Determination of the strain along [100] under uniaxial stress that gave Cu2BiS3 (P2_1/c) the wanted volume per atom

The task was to find the strain along [100] under uniaxial stress at which the volume per atom of Cu2BiS3 (P2_1/c) reached 21.051 Å³, within 0.010 Å³. This was determined with PBEsol calculations in GPAW 26.7.0. Runs were restricted to -0.75, 0, +0.75 and +1.5 %.

The starting point was +1.5 %. The result was 21.084 Å³.

The last result was too high. The next setting, 0 %, was chosen on the side indicated by the fact that stretching a crystal usually gives it more volume. It gave 20.969 Å³.

A straight-line estimate through the last two results gave roughly +1.07 %. Rounded to the nearest available setting, +0.75 %, this yielded 21.012 Å³.

The search ended without a match. +0.75 % and +1.5 % were adjacent settings whose results bracketed 21.051 Å³, yet both fell outside the tolerance. +1.5 % came closest at 21.084 Å³, and a straight line between the two results reached the target at roughly +1.16 %.

All runs from the steps above were collected in the table below, earliest first.

| strain (%) | volume per atom (Å³) |
|---|---|
| 1.5 | 21.084 |
| 0 | 20.969 |
| 0.75 | 21.012 |